The density of VRu (CsCl type) depends on the biaxial strain in the (001) plane, and r2SCAN runs in VASP are used to find where it reaches 9.545 g/cm³, within 0.010 g/cm³. The set of permitted settings is limited to -2, -1, 0, +1 and +2 %.

At 0 %, the first run yields 9.445 g/cm³. The result is too low, and because stretching a crystal usually lowers its density, the search moves to −2 %. This run gives 9.541 g/cm³. This value is close enough to the target, and the search stops here.